At which thickness of a film with (111) faces does the minimum direct gap of SrF2 (fluorite) reach 6.38 eV, within 0.01 eV? This is answered here by calculations with PW91 in FLEUR. The crystal structures had been relaxed with PBE before these calculations. For reference, the available settings are 6.8, 10.1, 13.5 and 16.9 Å, and no others.

A first run is made at 6.8 Å. The result is 6.31 eV. Since the first run already used the outermost setting and fell short, only one side of the range is left to try. With 10.1 Å, the value comes out at 6.38 eV. This falls within the tolerance, so the search is complete.